From a set of 13 crystals of two elements, a crystal with a minimum direct gap of 5.92 eV (tolerance 0.20 eV) is sought. The calculations are carried out with G0W0@PBE in VASP, for one candidate at a time. The structural parameters on which these values rest were obtained in an earlier relaxation with LDA.

For all candidates, the mean atomic mass is available in advance, as shown below.

| candidate | mean atomic mass (u) |
|---|---|
| GaP (R-3m) | 50 |
| AlP (zinc blende) | 29 |
| SnO2 (rutile) | 50 |
| FeAs2 (Pnnm) | 69 |
| AlSb (zinc blende) | 74 |
| CdTe (wurtzite) | 120 |
| HfO2 (P2_1/c) | 70 |
| ZrO2 (fluorite) | 41 |
| ZnO (P4_2/mnm) | 41 |
| BN (wurtzite) | 12 |
| SnO2 (P3_121) | 50 |
| AlN (zinc blende) | 20 |
| BaO (rock salt) | 77 |

The search is guided by earlier results for crystals of two elements: in these, a higher mean atomic mass is mostly accompanied by a smaller minimum direct gap. For the first candidate, AlSb, the calculation yields 2.46 eV. Too low. The search turns to ZrO2, whose mean atomic mass of 41 u is lower, and finds 5.27 eV. The straight line defined by the last two results meets the target at a mean atomic mass of approximately 33 u. The next calculation is therefore for AlP, whose mean atomic mass of 29 u is the closest available, and it gives 4.37 eV. Contrary to expectation, AlP gives a value further from the target. The mean atomic mass is evidently not the only factor, and the search proceeds. With the value too low, BN is chosen next for its lower mean atomic mass of 12 u. The calculation returns 10.33 eV. From the last two results, a linear estimate suggests a mean atomic mass of about 25 u. The nearest candidate still available is AlN, with a mean atomic mass of 20 u. It returns 5.94 eV. The deviation from the target is within the tolerance, which identifies this crystal as the one sought.